## Selection by elastic constant C13 among crystals of space group P3m1 that contain carbon

Of 14 crystals of space group P3m1 that contain carbon, the one whose elastic constant C13 equals 91.2 GPa to within 7.0 GPa is to be identified. Calculations are done singly, with MACE-MPA-0 using MACE 0.3.16. The candidates and their formation energy, as obtained in earlier calculations, are as follows.

| candidate | formation energy (eV/atom) |
|---|---|
| TaGaGeC | 0.202 |
| WMoGeC | 0.060 |
| Ta4GeSnC4 | 0.096 |
| TiNb2GeC4 | 0.070 |
| Si12SnC3 | 0.274 |
| TaNb4CN4 | -0.875 |
| V2GeSnC2 | 0.331 |
| Ti3W3C2N4 | -0.817 |
| ZrWC2 | -0.008 |
| Ti2SnCN2 | -0.592 |
| Ge3Sn2C | 0.377 |
| NbGaGeC | 0.219 |
| HfTaNbC3 | -0.775 |
| Si6GePb2C7 | 0.365 |

In earlier work on crystals of space group P3m1 that contain carbon, crystals with a higher formation energy have mostly shown a lower elastic constant C13. The next candidate is chosen with this in mind.

1. For WMoGeC, the first candidate, the calculation gave 165.5 GPa.
2. Too high. Following the rule of thumb, Ge3Sn2C was chosen next for its higher formation energy of 0.377 eV/atom, and it gave 41.3 GPa.
3. A linear estimate from the last two results placed the target at a formation energy of about 0.250 eV/atom. The nearest candidate left was Si12SnC3 (0.274 eV/atom), which gave 56.3 GPa.
4. Drawing a straight line through the previous two results pointed to a formation energy of about 0.034 eV/atom. Among those left, TiNb2GeC4 (0.070 eV/atom) was closest. Its result was 150.2 GPa.
5. The straight line through the two latest results met the target at a formation energy of about 0.198 eV/atom, and TaGaGeC, at 0.202 eV/atom, was the nearest candidate left. It gave 61.4 GPa.
6. As the value is too low, the search moved to a lower formation energy, choosing Ta4GeSnC4 (0.096 eV/atom). The calculation gave 87.8 GPa.

The result matches the target of 91.2 GPa, so this is the crystal that was looked for. The search took six runs.